This entry finds the thickness of a film with (001) faces at which the band gap of MgO (rock salt) reaches 3.63 eV, within 0.01 eV. Calculations with LDA in Quantum ESPRESSO 7.5 supply each value. Only the settings 4.2, 6.2, 8.3 and 10.4 Å are available for this search.

The search begins at 10.4 Å, which yields 3.78 eV. The first result, from a setting at the end of the range, lies above the target. The remaining settings all lie on one side, and the search picks 6.2 Å from them. This run returns 3.63 eV. This meets the target of 3.63 eV within the tolerance, so no further run follows.